Which of 10 crystals of space group R3m has a density of states near the Fermi level of 0.388 states/eV per atom, within 0.020 states/eV per atom? The density of states near the Fermi level is calculated with LDA in the unnamed plane-wave code, one candidate at a time.

Previous calculations provide the following volume per atom for the candidates.

```
candidate  volume per atom (Å³)
Ga5AsP2N2                  16.4
Ga2BiAs                    26.2
In4As3N                    24.0
In2SiS                     26.3
ZrMoSiN                    13.7
ZrVSiN                     12.9
InB3Sb4                    20.8
Si2GeSn                    23.4
ZrNbSiN                    14.2
Hg2AsI                     31.7
```

The search is guided by earlier results for crystals of space group R3m, in which a larger volume per atom mostly came with a lower density of states near the Fermi level.

Run 1: Si2GeSn, with a density of states near the Fermi level of 0.071 states/eV per atom. Below target, so the next candidate is ZrNbSiN, with a smaller volume per atom of 14.2 Å³. It gives 0.380 states/eV per atom. This matches 0.388 states/eV per atom within the tolerance. The search ends here.